## Mean nearest-neighbour distance of TiOF2 (P4/mmm) as a function of pressure

For TiOF2 (P4/mmm), the pressure is varied until the mean nearest-neighbour distance is within 0.001 Å of 1.870 Å. All runs use LDA in VASP 6.6.1. The data set contains runs at 0, 1.5, 3, 4.5 and 6 GPa and at no other settings.

Starting value: 1.859 Å at 4.5 GPa. 3 GPa is chosen next. The value so far is too low, and pressure usually brings the atoms closer together. The run with 3 GPa gives 1.864 Å.

From the last two points, a straight line predicts the target at about 1.2 GPa. Running at 1.5 GPa, the nearest available value, gives 1.870 Å. This is within the tolerance, and the search ends.